Biaxial strain in the (0001) plane as a control parameter for the volume per atom of ScAl2GaO6 (R3)

For ScAl2GaO6 (R3), the biaxial strain in the (0001) plane required to bring the volume per atom to 9.45 Å³, within 0.02 Å³, was established by a series of PET-MAD-S 1.6+D3(BJ) calculations with UPET 0.3.1. The search is limited to the values -2.25, -1.5, -0.75 and 0 %, at which calculations can be performed.

The first calculation, performed at 0 %, yielded 9.48 Å³.

The value obtained so far was too high. Since stretching a crystal usually gives it more volume, the search moved to -0.75 %, which gave 9.39 Å³. The target of 9.45 Å³ falls between the results obtained with -0.75 % and 0 %, which are neighbouring settings, yet neither result lies within the tolerance. The nearer value, 9.48 Å³, corresponds to 0 %. An estimate of approximately -0.25 % is obtained by linear interpolation.